At which biaxial strain in the (0001) plane does the volume per atom of CdHgTeSe (P3m1) reach 31.2 Å³? We allow a tolerance of 0.1 Å³ and find the answer with r2SCAN calculations in the unnamed code. To answer this, we work with a short list of settings: -3, -2, -1 and 0 %. No other settings can be used for the runs.

The first run, at 0 %, gives 32.3 Å³. The value so far is too high. We know that stretching a crystal usually gives it more volume, so the next setting should lie on the side this points to. We try -1 %, which gives 32.0 Å³. A linear estimate from the last two runs puts the target at about -3.7 %. The nearest setting we can use is -3 %, which gives 31.2 Å³. We have reached 31.2 Å³ within the tolerance, and the search ends here.

It helps to see all the runs side by side, so they are summarized below in the order in which they were done.

| strain (%) | volume per atom (Å³) |
|---|---|
| 0 | 32.3 |
| -1 | 32.0 |
| -3 | 31.2 |